**Finding the right strain along [100] under uniaxial stress for the volume per atom of In4PIO4 (C2/m)**

In this part we want to find the strain along [100] under uniaxial stress at which the volume per atom of In4PIO4 (C2/m) reaches 19.038 Å³, within 0.010 Å³. To answer this we ran calculations with PET-OMAD-S in UPET 0.3.1. Only the settings 0, +1, +2 and +3 % were possible for the runs.

The run at +3 % comes out at 19.140 Å³. Our current value is too high. From physics we expect that stretching a crystal usually gives it more volume. Following that, we chose +1 %, and it gave 18.943 Å³.

Following a straight line through the two latest points, the target should be at roughly +2.0 %. At +2 %, the closest setting available, we get 19.043 Å³. This is close enough to 19.038 Å³, and we are done after three runs.